Crystals that contain tungsten: picking one by its volume per atom

Out of 11 crystals that contain tungsten, we look for one with a volume per atom of 10.3 Å³, within 0.1 Å³, and compute the volume per atom one candidate at a time with r2SCAN in the unnamed code. We start with what we have, the mean atomic mass of every candidate:

| candidate | structure | mean atomic mass (u) |
|---|---|---|
| W2SiC | R-3m | 102 |
| Ta3Ru2W | P4/mmm | 155 |
| Au3W5 | Im-3m | 189 |
| HfRuWC | P-6m2 | 119 |
| Na2WO4 | spinel | 42 |
| VWO4 | I-4m2 | 50 |
| HfWSiC | Pmmm | 101 |
| ZrWN | P3m1 | 96 |
| NbWSi4 | Cmmm | 65 |
| TaNbRu3W | P4mm | 127 |
| Pt3W | I4/mmm | 192 |

Here the mean atomic mass helps us. For crystals that contain tungsten, earlier results show that a higher mean atomic mass mostly means a larger volume per atom, so we pick candidates accordingly.

Our first calculation, for W2SiC, gives a volume per atom of 12.6 Å³. The result is above the target, so we go for a lower mean atomic mass. With VWO4, at 50 u, we get 10.3 Å³. That matches what we want, so this crystal is our answer.